At which biaxial strain in the (001) plane does the mean nearest-neighbour distance of Cu3Au (Cu3Au type) come to 2.6220 Å, to within 0.0010 Å? We answer this question with AM05 calculations in SIESTA. Runs may be carried out at 0, +1.2, +2.4 and +3.6 %, and at no other settings.

The first run, at +3.6 %, gives 2.6009 Å.

The first run was placed at one end of the range of settings, and its result came out too low. Only settings on one side are left to try, so the search moves to +1.2 %, which gives 2.6122 Å.

A straight line through the last two runs reaches the target at about -0.9 %. The nearest available setting is 0 %, which gives 2.6217 Å.

This agrees with the target within the tolerance, and the search concludes.